Question: what biaxial strain in the (110) plane gives Ga2HgSe4 (I-4) a density of 6.026 g/cm³, within 0.010 g/cm³? The runs below use PET-MAD-S 1.6 as implemented in UPET. I can run calculations only at the following settings: -3, -2, -1 and 0 %.

Run one, at 0 %: 5.949 g/cm³. So far the result is too low. Because stretching a crystal usually lowers its density, the next run used -2 %. It gives 6.106 g/cm³.

The linear estimate from the last two runs is about -1.0 %. I run the closest setting, -1 %, and get 6.027 g/cm³. That is within the tolerance, so the search ends here.